Exercise: which of 16 crystals that contain iron has a Debye temperature of 455.64 K, within 8.00 K? The Debye temperature is calculated with PET-OMat-S in UPET, one candidate at a time. The table lists the mean nearest-neighbour distance for each candidate. These values come from earlier calculations.

| candidate | mean nearest-neighbour distance (Å) |
|---|---|
| SrFe2PbO6 (P4/mmm) | 2.1179 |
| Fe2RuSn3 (Imma) | 2.6386 |
| ZrFePdSi2 (I-4m2) | 2.4625 |
| Fe2TeC (Pmc2_1) | 2.0233 |
| La2CrFeO6 (Fm-3m) | 2.1316 |
| Mn2Fe3 (C2/m) | 2.4213 |
| Ga4FeIr3 (Im-3m) | 2.6151 |
| CeFeRu (Imma) | 2.6582 |
| MnFeB (P4/nbm) | 2.1302 |
| FeNi4Pd2Pt (P4mm) | 2.5355 |
| MnFeCoPd (P4mm) | 2.5260 |
| MgFePd (Imma) | 2.6359 |
| Fe4Co2SiGe (Pmn2_1) | 2.4272 |
| Fe2Ni (Cmcm) | 2.4783 |
| FeW3 (R-3m) | 2.6961 |
| MnFeNi9Pt (Amm2) | 2.4864 |

To choose, we look at earlier results for crystals that contain iron. There, a lower Debye temperature mostly goes with a larger mean nearest-neighbour distance.

For Fe2Ni, the first candidate, we get 373.73 K.

We are too low. A crystal with a smaller mean nearest-neighbour distance should help. Mn2Fe3 has 2.4213 Å and gives 450.08 K.

The calculation for Mn2Fe3 gives 450.08 K, within the tolerance. The answer is Mn2Fe3, found after two runs.